Among 10 crystals that contain zinc, we search for one whose band gap equals 2.39 eV to within 0.10 eV. Each candidate is calculated in turn with r2SCAN in the unnamed plane-wave code.

For each candidate, the table below lists the formation energy obtained in earlier calculations.

| candidate | formation energy (eV/atom) |
|---|---|
| ZnCu2GeTe4 (I-42m) | -0.228 |
| Mg2ZnHgTe2S2 (Fmm2) | -0.879 |
| ZnCd5Te4Se2 (P3m1) | -0.610 |
| MgZn3Se4 (R-3m) | -0.750 |
| La2ZnCu2Sn (Pc) | -0.412 |
| Mg2Zn2SiSnO8 (Imm2) | -2.294 |
| MgZn3C4N8 (R-3m) | -0.288 |
| Zn3Sn2As2O2 (I4/mmm) | -0.524 |
| Zn2AlAgS4 (I-42m) | -0.953 |
| Zn5HgSe2S4 (Cm) | -0.806 |

Within crystals that contain zinc, earlier results link a higher formation energy to a smaller band gap in most cases, which offers a guide for the search.

1. We begin with ZnCu2GeTe4, for which the calculation gives 0.00 eV.
2. As the value is too low, the next candidate should have a lower formation energy. For Zn2AlAgS4, with -0.953 eV/atom, the calculation gives 2.42 eV.

The search thus ends with this crystal, which matches the target of 2.39 eV within the tolerance. In total it took two runs.